**Band gap of TlF (single layer) as a function of share of F replaced by H**

HSE03 calculations in VASP locate the share of F replaced by H that gives TlF (single layer) a band gap of 2.56 eV, within 0.20 eV. We relax all structures with PBE before these calculations. We can run calculations only at 0, 25, 50, 75 and 100 %.

The search begins at 75 %, which gives 1.52 eV.

That lies below the target. One run cannot show which way to move, so the next run goes to 25 % and gives 2.44 eV. This is close enough to 2.56 eV to meet the tolerance, so no further runs follow.